Selection among crystals that contain fluorine by volume per atom

Among 9 crystals that contain fluorine, one with a volume per atom of 19.1 Å³, within 0.4 Å³, was searched for by calculating candidates one by one with PBEsol in GPAW 26.7.0.

The table below lists the known mean atomic mass of each candidate.

| candidate | structure | mean atomic mass (u) |
|---|---|---|
| CsKSiF6 | F-43m | 35 |
| Li4ClF3 | Pm-3m | 15 |
| CaClF | P4/nmm | 32 |
| Cu3NF3 | Pm-3m | 37 |
| BaCuF4 | Cmc2_1 | 46 |
| K2AgWF6 | Fm-3m | 48 |
| BaZnPF | P4/nmm | 63 |
| Hf2Te2H3F | Fmmm | 79 |
| NaZr2CoF11 | C2/m | 32 |

Guided by earlier results for crystals that contain fluorine, candidates were chosen on the basis that a higher mean atomic mass mostly goes with a larger volume per atom among them.

The first candidate, Hf2Te2H3F, gives a volume per atom of 21.5 Å³.

Being too high, the value calls for a lower mean atomic mass. For BaZnPF, with 63 u, the result is 19.8 Å³.

With the value above the target, we turned to K2AgWF6, whose mean atomic mass is lower at 48 u, giving 17.5 Å³.

With the results in hand and the search rule applied, the wanted crystal is expected to have a mean atomic mass between 48 u and 63 u. Among the candidates not yet tried, none lies in that range, and the search therefore ends here. The closest value was found for BaZnPF, namely 19.8 Å³.